## Finding the biaxial strain in the (0001) plane that gives CuAuSn2 (P-3m1) a chosen volume per atom

The biaxial strain in the (0001) plane is varied until the volume per atom of CuAuSn2 (P-3m1), calculated with PET-OMat-S in UPET 0.3.1, lies within 0.08 Å³ of 21.87 Å³. Calculations are available only at -1.5, 0, +1.5 and +3 %.

A first run at 0 % yields 21.61 Å³. The value so far is too low. Since stretching a crystal usually gives it more volume, the next setting is +3 %, which gives 22.47 Å³. By a straight line through the last two points the target lies at about +0.9 %. The run at +1.5 %, nearest to it, gives 22.02 Å³. The neighbouring settings 0 % and +1.5 % bracket the target of 21.87 Å³, but neither result lies within the tolerance. The closest is +1.5 %, with 22.02 Å³. A straight line between the two results reaches the target at about +1.0 %.